## Crystals of space group Pm that contain nitrogen: screening by band gap

This record asks which of 11 crystals of space group Pm that contain nitrogen has a band gap of 2.42 eV, to within 0.10 eV. The band gap is calculated for one candidate at a time with LAK in VASP. The calculations use structures previously relaxed with a different method, r2SCAN.

The mean atomic mass of each candidate is already known and is listed below.

| candidate | mean atomic mass (u) |
|---|---|
| HfTiCN | 63.09 |
| Y2Al3B3N8 | 25.20 |
| HfTaN | 124.48 |
| Hf6CN3 | 112.50 |
| Zn6WMoN8 | 49.01 |
| Al2Ga2SbN3 | 44.65 |
| HfZnAl2N4 | 44.23 |
| Si5GeN8 | 23.22 |
| Ge5SnN8 | 42.42 |
| ZnAl2SiN4 | 25.43 |
| TaNb3C2N2 | 63.96 |

Earlier results for crystals of space group Pm that contain nitrogen show that those with a higher mean atomic mass mostly have a smaller band gap, and this guided the choice of candidates.

First candidate: Al2Ga2SbN3, 0.00 eV. Too low. Moving to a lower mean atomic mass, the search takes Si5GeN8, at 23.22 u, which returns 5.02 eV. Taking the last two results as points on a straight line places the target at a mean atomic mass near 34.32 u. With 42.42 u, Ge5SnN8 is the nearest remaining candidate. It gives 2.43 eV. This crystal is therefore the one sought, and the search ends here.